Among 12 crystals of the NiAs type, the one with a Fermi velocity of 8.98 ×10⁵ m/s is to be found, to within 0.20 ×10⁵ m/s. The candidates are calculated one at a time in the unnamed code with PBE.

From earlier calculations, the mean nearest-neighbour distance is already available for every candidate. These values are shown below.

```
candidate  mean nearest-neighbour distance (Å)
CrSb                                     2.743
AlSn                                     2.858
MoC                                      2.207
NiP                                      2.336
MoAs                                     2.564
NiAs                                     2.455
CoSn                                     2.551
NiBi                                     2.687
CoO                                      2.110
MnAs                                     2.524
PtBi                                     2.848
NiSb                                     2.607
```

In earlier results for crystals of the NiAs type, crystals with a larger mean nearest-neighbour distance mostly showed a higher Fermi velocity. Candidates are therefore picked with this trend in mind.

1. To begin with, the Fermi velocity of CoO is calculated. It is 1.56 ×10⁵ m/s.
2. The result lies below the target. For this reason PtBi is taken next, as its mean nearest-neighbour distance is larger (2.848 Å). A value of 8.92 ×10⁵ m/s is obtained.

With this crystal the target is reached, so no further candidates need to be calculated.